The maximum atomic spin moment of Fe3Si (Fm-3m) is to reach 2.495 μB, within 0.006 μB, by a suitable choice of pressure. Calculations with PBE in GPAW 26.7.0 find it. Runs are possible only at 0, 5, 10 and 20 GPa.

We begin at 10 GPa and obtain 2.469 μB. This is too low, and one run cannot show which way to go, so a second run is made at 0 GPa. It gives 2.524 μB.

A straight line through the last two runs reaches the target at about 5.3 GPa. The nearest available setting is 5 GPa, which gives 2.499 μB. The result meets the target 2.495 μB within the tolerance, so no further run is needed.